# Finding the pressure that gives LiSbS2 (Pmmm) a chosen lattice parameter a

We want to find the pressure at which LiSbS2 (Pmmm) has a lattice parameter a of 3.2500 Å, with a tolerance of 0.0100 Å. To do this, we run LDA calculations in SIESTA at several settings. The calculations can only be run at the following settings: 0, 2, 4 and 8 GPa.

Our first calculation is at 8 GPa. The result is 3.1887 Å.

The result so far is too low. Since pressure usually shortens the lattice parameters, the next setting should lie on the side that corrects this, so we ran 4 GPa, which gave 3.2520 Å. This result meets the target within the tolerance, so we stopped the search at this point.